Memo: strain along a shortest lattice vector under uniaxial stress needed to reach a target mean nearest-neighbour distance for V2O5 (single layer)

To find the strain along a shortest lattice vector under uniaxial stress that brings the mean nearest-neighbour distance of V2O5 (single layer) to 1.707 Å (within 0.001 Å), a series of PBE calculations was run in Quantum ESPRESSO 7.5. Only the following settings can be checked: -1.2, 0, +1.2 and +2.4 %.

Starting at +1.2 % yields 1.703 Å.

Current result: too low. It is known that stretching a crystal usually moves its atoms apart. That points to +2.4 %, which gives 1.707 Å.

Since this is within tolerance, the search ends after two runs.